Using VASP 6.6.1 with rVV10, runs at several values of the strain along [010] under uniaxial stress are made until the minimum direct gap of BaSrTi2O6 (Cm) is within 0.007 eV of 2.135 eV. The crystal structures were relaxed with PBEsol before these calculations. Runs are available only at the following settings: -1.5, -1, -0.5 and 0 %.

The search starts at -1 %, which gives 2.154 eV. Too high so far. To find out which way to move, a second run is done at -1.5 %, with a result of 2.200 eV. Since the result moved away from the target, the next run is made at -0.5 %, on the opposite side. It yields 2.118 eV. Between -1 % and -0.5 % there is no available setting, and neither of them comes within the tolerance of the target. The target, 2.135 eV, still lies between their two results. The closer of the pair is -0.5 %, at 2.118 eV, and a straight-line estimate places the target at about -0.74 %.